## Search over biaxial strain in the (001) plane for a target density of FeNi (P4/mmm)

The aim was to find the biaxial strain in the (001) plane at which the density of FeNi (P4/mmm) reached 8.222 g/cm³, within 0.010 g/cm³. Each run was a PBE calculation in CP2K. The settings open to the runs were limited to -2, -1, 0 and +1 %.

The search began at −2 %, which gave 8.486 g/cm³. At this point the result was too high. It is known that stretching a crystal usually lowers its density, so the search moved to 0 %. This gave 8.302 g/cm³. The straight line through the two latest points met the target at about +0.9 %. At +1 %, the nearest available setting, the result was 8.218 g/cm³. This met the target within the tolerance. In all, three runs were made.